Target: an ionisation energy of 6.455 eV for ZrHfS4 (single layer), within 0.010 eV. Variable: biaxial strain in its plane. Method: PBE in ABINIT. Before these calculations, all structures had been relaxed with PBEsol. Runs are possible only at the following settings: 0, +0.75, +1.5 and +3 %.

The search starts at 0 %, which gives 6.354 eV. Because the starting setting lies at the edge of the range and its result is too low, the remaining settings all lie on one side. Of these, +0.75 % is run next and yields 6.410 eV. Fitting a straight line to the last two results puts the target near +1.35 %. The run is made at +1.5 %, the nearest available setting, and gives 6.461 eV. That lies within the tolerance, so no further run is needed. Total: three runs.